Calculations with SevenNet-l3i5 in SevenNet are used, one candidate at a time, to find which of 8 crystals that contain carbon has a Young's modulus of 203 GPa to within 7 GPa. From earlier calculations, the volume per atom is available for every candidate. These values appear in the table that follows.

```
candidate,structure,volume per atom (Å³)
ZrMo3CN3,P3m1,10.80
TiNbSiC,R3m,13.53
TaCrC2,R-3m,9.89
Zr5AlSiC3,R3m,16.21
Hf2Ti2CN3,R-3m,10.90
TiVSiC,R3m,12.16
TiTaSiC,R3m,13.36
Sc6In2CN,Fm-3m,18.40
```

Within crystals that contain carbon, earlier results show that the Young's modulus is mostly lower where the volume per atom is larger. This tendency guides the selection.

With Hf2Ti2CN3 as the first candidate, the result is 363 GPa. Too high a result points to a larger volume per atom, and Zr5AlSiC3, at 16.21 Å³, is calculated next, yielding 207 GPa. After two runs, Zr5AlSiC3 is found to meet the target of 203 GPa with 207 GPa.